Find the biaxial strain in the (0001) plane for which the density of Si (P6_3/mmc) equals 2.206 g/cm³, within 0.005 g/cm³. The calculations use SevenNet-0 and run in SevenNet 0.13.0. The allowed settings are 0, +1.2, +2.4 and +3.6 %. We cannot run a calculation at any other setting.

We start at 0 %. The result is 2.274 g/cm³.
We have a value that is too high. It is known that stretching a crystal usually lowers its density. This points to +1.2 % as the next setting. That run gives 2.238 g/cm³.
Fit a straight line to the last two points. The target falls at about +2.3 %. So the next run is at +2.4 %. It gives 2.203 g/cm³.
This value is close enough to the target of 2.206 g/cm³. The search stops here.